We want the biaxial strain in the (001) plane at which TaWC2 (C2/m) has a mean nearest-neighbour distance of 2.1223 Å, give or take 0.0010 Å. The runs below use LDA in SIESTA. For this one, runs can be done at -2.25, -1.5, -0.75 and 0 % and nowhere in between.

Starting at 0 %, the run gives 2.1450 Å. At this point the result is too high. The physics helps here: stretching a crystal usually moves its atoms apart. So -0.75 % is the sensible next step, and it returns 2.1376 Å.

A straight line through the last two runs reaches the target at about -2.30 %. The nearest available setting is -2.25 %, which gives 2.1219 Å. That meets the target within the tolerance, and the search ends here.